The task is to find, among 9 crystals of three elements, a crystal whose volume per atom is 28.708 Å³ to within 0.800 Å³. I run PBEsol calculations in SIESTA 5.4.2 for one candidate after another. The following list shows the mean atomic mass of all candidates, which is available before the search begins.

<table>
<tr><th>candidate</th><th>structure</th><th>mean atomic mass (u)</th></tr>
<tr><td>HfV3O8</td><td>Pmmm</td><td>38.28</td></tr>
<tr><td>Pb5Te2Se3</td><td>C2/m</td><td>152.81</td></tr>
<tr><td>ZnGeO3</td><td>R3c</td><td>37.20</td></tr>
<tr><td>InAlSb2</td><td>Pmc2_1</td><td>96.33</td></tr>
<tr><td>Lu2Pd2Pb</td><td>P4/mbm</td><td>154.00</td></tr>
<tr><td>LiNbO3</td><td>R-3c</td><td>29.57</td></tr>
<tr><td>GeSn2C</td><td>P-4m2</td><td>80.52</td></tr>
<tr><td>Ag2AuSn</td><td>Pmm2</td><td>132.85</td></tr>
<tr><td>MnZn5Te6</td><td>P3m1</td><td>95.62</td></tr>
</table>

Within crystals of three elements, the earlier data show that a higher mean atomic mass usually means a larger volume per atom. This guides which crystal I look at next. The first candidate is InAlSb2. Its volume per atom comes out as 32.147 Å³. The result lies above the target. Next I take GeSn2C, with a lower mean atomic mass of 80.52 u, and obtain 22.206 Å³. The linear estimate from the last two results is a mean atomic mass of about 90.86 u. Among the remaining crystals, MnZn5Te6 with 95.62 u is nearest, and its result is 29.124 Å³. This candidate is the one I wanted, found after three runs.